**Zn2GeSnN4 (Pc) and pressure: a step-by-step search for a wanted band gap**

Here we search for the pressure that brings the band gap of Zn2GeSnN4 (Pc) to 2.146 eV, to within 0.010 eV. Each trial is a calculation with HSE06@PBE in GPAW 26.7.0. The geometry of each crystal was taken from a previous relaxation, which used PBE as its method. Only 0, 2.5, 5 and 7.5 GPa are available as settings for the runs, and any answer must be chosen from among them.

Our first calculation, at 0 GPa, yields 1.974 eV.

Since the first run sat at the edge of the available settings and its value was too low, all remaining candidates lie on one side. Of these, 5 GPa comes next, and it gives 2.142 eV. That result is close enough to the target, 2.146 eV, and the search ends after two runs.